For Li4BrCl3 (C2/m), the density depends on the biaxial strain in the (010) plane. Runs with PET-OMat-S+D3(BJ) in UPET are used to find where it equals 2.698 g/cm³, within 0.009 g/cm³. Calculations can be run only at the settings -2.4, -1.2, 0, +1.2 and +2.4 %.

The search starts at 0 %, where the value is 2.644 g/cm³. The current value is too low. Since stretching a crystal usually lowers its density, the setting should move accordingly. The next run uses −2.4 %. Its value is 2.740 g/cm³. A linear estimate from the last two runs puts the target near −1.3 %. We run at −1.2 %, the closest available setting, and obtain 2.692 g/cm³. The result falls within the tolerance around the target. The search is complete after three runs.